Problem: for Mg2Sn (Fm-3m), which biaxial strain in the plane normal to [001] brings the shortest interatomic distance to 2.946 Å within 0.003 Å? Each trial is a PBEsol calculation in the unnamed plane-wave code. Only the settings -2, -1.5, -1, -0.5, 0, +1.5 and +2 % can be used for runs.

A first run at 0 % yields 2.922 Å. With the value too low and given that stretching a crystal usually moves its atoms apart, the search moves to +2 %. Result: 2.947 Å. The result meets the target 2.946 Å within the tolerance, so no further run is needed. Exactly 2.946 Å would lie at about +1.920 %, by interpolation between the runs.